Matching a target band gap among crystals that contain cadmium

Among 14 crystals that contain cadmium, we look for one with a band gap of 4.217 eV, within 0.100 eV, calculating each candidate separately with PBE in CP2K. All geometries had been relaxed with PBEsol prior to the calculations reported here. For every candidate, the mean atomic mass is known in advance and given below.

| candidate | mean atomic mass (u) |
|---|---|
| Cd2TeSe (P2) | 107.85 |
| CdCuS2 (P3m1) | 60.02 |
| Zn3CdS4 (P3m1) | 54.60 |
| Sc2CdO4 (R3m) | 38.05 |
| CdTe (P6_3mc) | 120.00 |
| HfCdAs2O8 (I-4m2) | 47.39 |
| CdAg (WC type) | 110.14 |
| MgCdF4 (Cmmm) | 35.45 |
| CdCo (WC type) | 85.67 |
| MgZnCd2F8 (Immm) | 38.87 |
| CdNi3O4 (Pm-3m) | 44.06 |
| ZnCd3Sn2O8 (Pm) | 54.86 |
| Cd2CuO3 (Immm) | 56.06 |
| ZnCd2Te2Se (P3m1) | 104.06 |

The choice here is guided by earlier results for crystals that contain cadmium: a higher mean atomic mass mostly comes with a smaller band gap. We start with CdTe, which gives 0.754 eV. To bring the value up, the search moves to a lower mean atomic mass. With 47.39 u, HfCdAs2O8 is chosen, and it gives 2.884 eV. This is too low, so a crystal with a lower mean atomic mass is tried next: MgCdF4, whose mean atomic mass is 35.45 u. It gives 4.182 eV. The result is close enough to 4.217 eV, so this crystal is the one the search was looking for.